We have been working through 12 crystals of space group P6_3/mmc that contain selenium to find one with a density of 6.3 g/cm³, within 0.1 g/cm³, by calculating the density of each candidate in turn with PBE+D3(BJ) in GPAW 26.7.0.

The table below gives the mean atomic mass of each candidate, which was known before the search began.

<table>
<tr><th>candidate</th><th>mean atomic mass (u)</th></tr>
<tr><td>MoSe2</td><td>85</td></tr>
<tr><td>VSbSe4</td><td>81</td></tr>
<tr><td>WSe2</td><td>114</td></tr>
<tr><td>SnSe2</td><td>92</td></tr>
<tr><td>ZnSe2</td><td>74</td></tr>
<tr><td>ZrSe2</td><td>83</td></tr>
<tr><td>HfSe2</td><td>112</td></tr>
<tr><td>RuSe2</td><td>86</td></tr>
<tr><td>GaSe</td><td>74</td></tr>
<tr><td>RhSe2</td><td>87</td></tr>
<tr><td>VSe2</td><td>70</td></tr>
<tr><td>FeSe2</td><td>71</td></tr>
</table>

Earlier results for crystals of space group P6_3/mmc that contain selenium show that those with a higher mean atomic mass mostly also have a higher density, and this was used to guide the choice of candidates.

We began with VSbSe4 and obtained a density of 6.1 g/cm³.

The result was too low. We therefore chose a candidate with a higher mean atomic mass, ZrSe2 with 83 u, and obtained 5.7 g/cm³.

The result for ZrSe2 moved away from the target, contrary to the rule of thumb, so the mean atomic mass is evidently not all that counts. We continued the search from there. With the value below the target, we moved to SnSe2, whose mean atomic mass of 92 u is higher, and found 6.3 g/cm³.

That matches the target of 6.3 g/cm³, and the search was complete.